Finding the biaxial strain in the (0001) plane that gives NbSe2 (R3m) a prescribed mean nearest-neighbour distance

At what biaxial strain in the (0001) plane does the mean nearest-neighbour distance of NbSe2 (R3m) come to 2.5885 Å? A result within 0.0020 Å is accepted, and each run is made with PBE+D3(BJ) in VASP. It is assumed that runs are possible at -4.5, -3, -1.5 and 0 % and at no other settings.

A first run is made at 0 %, and a value of 2.5933 Å is obtained. It is known that stretching a crystal usually moves its atoms apart. With the current value too high, the setting is therefore moved to −1.5 %, and 2.5834 Å is obtained. Between −1.5 % and 0 %, which are neighbours among the available settings, the result passes through 2.5885 Å. Neither value is within the tolerance, however. The setting 0 % comes closest, giving 2.5933 Å. If a straight line is drawn between the two results, the target is met at about −0.7 %.